How the pressure controls the mean nearest-neighbour distance of KLaZr2O6 (I-42m)

Using the unnamed code and PBEsol+D3(BJ), we look for the pressure at which the calculated mean nearest-neighbour distance of KLaZr2O6 (I-42m) equals 2.165 Å, allowing a deviation of 0.001 Å. Only 0, 1.5, 3 and 4.5 GPa are available as settings for the runs, and any answer must be chosen from among them.

As a starting point we take 0 GPa, and the result is 2.178 Å. Since the value is too high and pressure usually brings the atoms closer together, there is no need to test settings on the other side. The next run, at 1.5 GPa, produces 2.171 Å. The linear estimate based on the last two runs is about 2.8 GPa. Since 3 GPa is the nearest setting we have, we run there and find 2.165 Å. This meets the target of 2.165 Å within the tolerance, and the search is complete.